The mean nearest-neighbour distance of HfO2 (Pca2_1) as a function of share of Hf replaced by Zr

We ask at which share of Hf replaced by Zr the mean nearest-neighbour distance of HfO2 (Pca2_1) reaches 2.0681 Å, within 0.0010 Å. MACE-MPA-0+D3(BJ) calculations in MACE answer this. Calculations are available only at 0, 25, 50, 75 and 100 %.

A first run at 25 % yields 2.0749 Å. This is too high. One run does not show which way to go. A second run at 50 % gives 2.0833 Å. A linear estimate from the last two runs gives about 5 %. We run at 0 %, the closest setting, and obtain 2.0677 Å. The target is reached within the tolerance. In total, three runs were made.